Which of these 11 silver-doped crystals has a substitution energy of 2.752 eV, within 0.100 eV? The substitution energy is calculated with SevenNet-0 in SevenNet 0.13.0, one candidate at a time. For each candidate, the distance to the site's neighbours is known from earlier calculations:

| candidate | crystal structure | defect | mean distance to neighbours (Å) |
|---|---|---|---|
| FeSb3 | Im-3 | Ag-doped, cell of 32 atoms | 2.799 |
| TiSi | Pnma | Ag-doped, cell of 32 atoms | 2.741 |
| MgCuO2 | P2_1/m | Ag-doped, cell of 32 atoms | 2.380 |
| TiNbRu2 | Heusler | Ag-doped, cell of 32 atoms | 2.839 |
| PbTe | rock salt | Ag-doped, cell of 32 atoms | 3.179 |
| Mg6AlSn | P-6m2 | Ag-doped, cell of 24 atoms | 3.088 |
| La2Al7Cu | P4mm | Ag-doped, cell of 40 atoms | 2.593 |
| PdTe | NiAs type | Ag-doped, cell of 32 atoms | 2.976 |
| BaCd11 | I4_1/amd | Ag-doped, cell of 24 atoms | 3.243 |
| LiMg7 | P-6m2 | Ag-doped, cell of 24 atoms | 3.080 |
| LiNbO3 | R3c | Ag-doped, cell of 40 atoms | 2.474 |

The choice here is guided by earlier results for silver-doped crystals, where a larger distance to the site's neighbours has mostly come with a lower substitution energy.

First up is Ag-doped LiNbO3, with a result of 3.833 eV. Since the result is above the target, a crystal with a larger distance to the site's neighbours comes next. Ag-doped TiSi, at 2.741 Å, gives 2.890 eV. From a straight line through the last two points, the target corresponds to a distance to the site's neighbours of roughly 2.780 Å. Among the remaining crystals, Ag-doped FeSb3 with 2.799 Å comes closest. It gives 0.742 eV. Here the search comes to an end. Going by the rule that guided it and the results in hand, the crystal being sought would have a distance to the site's neighbours between 2.741 Å and 2.799 Å. None of the candidates still untried falls there. For reference, the closest result was 2.890 eV, obtained for Ag-doped TiSi.